The task is to find which of 9 crystals of space group C2 has a minimum direct gap of 0.8 eV, to within 0.2 eV. The minimum direct gap is calculated for one candidate at a time with PBEsol in VASP.

The mean nearest-neighbour distance of each candidate is known from earlier calculations and is listed below.

| candidate | mean nearest-neighbour distance (Å) |
|---|---|
| YScSi2O7 | 1.731 |
| Nb2ZnCdS7 | 2.289 |
| LiIn5Te8 | 2.771 |
| Zn2Cd2Te3Se | 2.575 |
| KInP2O7 | 1.700 |
| ZrHf2Si2GeN8 | 1.809 |
| Sc3Ga2InN6 | 2.171 |
| HfSi3O8 | 1.647 |
| Cd2Sn2AsP3 | 2.540 |

In crystals of space group C2, earlier calculations show the minimum direct gap tending to be smaller when the mean nearest-neighbour distance is larger. Candidates are chosen with this in mind.

1. Cd2Sn2AsP3 was calculated first and gives 0.1 eV.
2. This is below the target, so a crystal with a smaller mean nearest-neighbour distance was chosen next: Nb2ZnCdS7, whose mean nearest-neighbour distance is 2.289 Å. It gives 0.7 eV.

This crystal meets the requirement, and no further candidates need checking.